## Locating the biaxial strain in the (001) plane at which SnPbTeS (Pmm2) attains a given in-plane stress

For SnPbTeS (Pmm2), the question is which biaxial strain in the (001) plane brings the in-plane stress to −1.905 GPa, within 0.200 GPa. This is answered by calculations with MACE-MPA-0 in MACE 0.3.16. Runs are limited to -3, -1.5, +1.5 and +3 %, and no intermediate settings are available.

The first run, at +3 %, gives 1.901 GPa. So far the value is too high. It is known that more stretching needs more tensile stress. The search therefore moves to +1.5 %, which gives 0.977 GPa. The last two results define a straight line that meets the target at about −3.2 %. At −3 %, the nearest setting available, the value is −1.933 GPa. This agrees with the target of −1.905 GPa within the tolerance, and the search ends after three runs.